Question: for which biaxial strain in the (001) plane is the density of Ag2Mo5 (Fmmm) equal to 10.30 g/cm³, within 0.01 g/cm³? I settle it with calculations at the EAM level in LAMMPS. The settings available to me are -2.25, -1.5, -0.75 and 0 %, and nothing in between.

I start at 0 %, which gives 10.11 g/cm³. So far the value is too low. From physics, stretching a crystal usually lowers its density. I therefore continue with −1.5 %, and the result is 10.30 g/cm³. The result lies within the tolerance, and I end the search.